Finding the biaxial strain in the (001) plane that gives Mo4Te3Se5 (Pm) its wanted mean nearest-neighbour distance

Which biaxial strain in the (001) plane gives Mo4Te3Se5 (Pm) a mean nearest-neighbour distance of 2.566 Å, within 0.001 Å, is the question here, and calculations with r2SCAN+D3(BJ)-ATM in the unnamed code settle it. Runs are available at -1.5, -1, -0.5 and 0 % and at no other settings.

Starting at 0 %, we find 2.575 Å. The search now has a value that is too high. Because stretching a crystal usually moves its atoms apart, it turns to -0.5 %, and this run produces 2.572 Å. A straight line through the last two runs reaches the target at about -1.50 %. The nearest available setting is -1.5 %, and it gives 2.566 Å. This is within the tolerance of the target value, so the search ends.